### Matching a target volume per atom within crystals that contain iron

Which of 11 crystals that contain iron reaches a volume per atom of 12.38 Å³ within 0.20 Å³? We answer this by calculating each candidate in turn with PBE+U in VASP. The following table lists the mean atomic mass, known beforehand for every candidate.

```
candidate	structure	mean atomic mass (u)
Eu3FeC3	P6_3/m	78
ZnCdFe4O8	Pmmn	38
BaAl2Fe2O7	C2/c	35
Ca5Fe4NO13	Pm	28
CsGaFeF6	Imma	41
Mn4GaFeO7	P6_3/mmc	35
Y2FeSbO7	Imma	42
Li3FeNi4O8	C2/m	27
MnFe2O4	spinel	33
FeCu2AgF7	C2/c	39
ZnGaFeO4	Imma	36
```

Earlier results for crystals that contain iron show that those with a higher mean atomic mass mostly have a larger volume per atom. This guides the choice of candidates.

1. For Li3FeNi4O8, the first candidate, we obtain a volume per atom of 9.01 Å³.
2. The value falls short, so we move to Y2FeSbO7, with a higher mean atomic mass of 42 u. It returns 12.49 Å³.

The search therefore ends with this crystal after two runs.